We want to find the thickness of a film with (100) faces at which Nb2CN (Imm2) has a mean nearest-neighbour distance of 2.094 Å, give or take 0.002 Å. To find it, we run r2SCAN calculations in VASP. The available settings are limited to 4.5, 6, 7.4 and 8.9 Å.

The first run, at 8.9 Å, gives 2.144 Å.

The first run already used a setting at one end of the range, and its result came out too high. That leaves only the settings on one side, so the next run uses 6 Å, which gives 2.107 Å.

We are heading in the right direction, just not far enough yet. At 4.5 Å the result is 2.095 Å.

This is close enough to the target, and no further runs are needed.